The volume per atom of SrS (rock salt) should come to 28.051 Å³, within 0.070 Å³. The biaxial strain in the (110) plane that achieves this is sought with PBE+D3 in CP2K 2026.2. The available settings are 0, +1.2, +2.4 and +3.6 %, and nothing in between can be run.

Run one: 0 %, giving 27.632 Å³.

So far the result is too low, and stretching a crystal usually gives it more volume. That points to +2.4 %, which gives 28.577 Å³.

Drawing a straight line through the last two results puts the target at about +1.1 %. The run at +1.2 %, the nearest setting, gives 28.099 Å³.

Here the search ends, since the result is within the tolerance.